For 10 crystals of four elements, the band gap is not yet known. The crystal that reaches 2.29 eV, within 0.10 eV, is located by calculating the candidates successively with LDA in Quantum ESPRESSO. Before these calculations, the structures were relaxed with a different method, PBEsol.

The candidates, together with their known mean atomic mass, are as follows:

| candidate | structure | mean atomic mass (u) |
|---|---|---|
| ScTaPb2O6 | Amm2 | 73.6 |
| ScAl2GaN4 | I-4 | 28.1 |
| K2TeBr3Cl3 | R3m | 61.3 |
| Mn2NiPdSb2 | R3m | 86.4 |
| ScMnCoMo | P4mm | 63.7 |
| Zr2Hf2AsC3 | R-3m | 81.3 |
| Sr2HfPbO6 | P4/mmm | 65.7 |
| La2ScAlO6 | R-3 | 44.6 |
| ScAlInN3 | P3m1 | 38.1 |
| AlGa2InO6 | R3 | 37.7 |

The choice follows a trend seen in earlier results for crystals of four elements, in which a higher mean atomic mass mostly goes with a smaller band gap. The search begins with ScAl2GaN4. Its band gap is calculated to be 3.06 eV. A higher mean atomic mass is called for, as the last value was too high. For ScAlInN3, with a mean atomic mass of 38.1 u, the calculation gives 1.59 eV. According to a linear estimate, a mean atomic mass of approximately 33.3 u should meet the target. The nearest of the remaining crystals is AlGa2InO6, whose mean atomic mass is 37.7 u, and the calculation gives 2.63 eV. The search ends without a match. From the results so far and the rule that guided the search, the wanted crystal should have a mean atomic mass between 37.7 u and 38.1 u. None of the untried candidates falls in that range. The closest result was that of AlGa2InO6, at 2.63 eV.